**Finding the strain along [110] under uniaxial stress at which KLi2AuO2 (I4mm) reaches a target volume per atom**

Calculations with PBE in SIESTA 5.4.2 were used to determine the strain along [110] under uniaxial stress at which KLi2AuO2 (I4mm) attains a volume per atom of 15.08 Å³, within 0.01 Å³. Within this study, runs can be made at 0, +0.5, +1 and +1.5 % and at no other setting.

The first run, at +1 %, gives 15.03 Å³.

At this stage the result was too low. It is known that stretching a crystal usually gives it more volume, so +1.5 % was chosen next, giving 15.08 Å³. The result agrees with the target of 15.08 Å³ within the tolerance, so the search stopped here.